**Finding the biaxial strain in the (0001) plane at which ZrHfSe2S2 (P-3m1) has a given band gap**

The task is to find the biaxial strain in the (0001) plane at which ZrHfSe2S2 (P-3m1) has a band gap of 0.676 eV. A deviation of 0.030 eV is allowed. Each run is a calculation with r2SCAN, done in VASP 6.6.1. All structures were first relaxed. This was done with PBE+D3(BJ). The runs can be done at -2, -1, 0, +1 and +2 %. No other settings are possible.

The first run is at 0 %. It gives 0.355 eV. The value is below the target. We do not yet know the direction. A second run at -2 % gives 0.000 eV. The last two runs define a straight line. On it, the target lies at roughly +1.8 %. The closest setting we can use is +2 %, which gives 0.656 eV. This value is close enough to the target of 0.676 eV. The search stops here.

The next table sums up every run described above. The order is the order of the runs.

```
strain (%),band gap (eV)
0,0.355
-2,0.000
2,0.656
```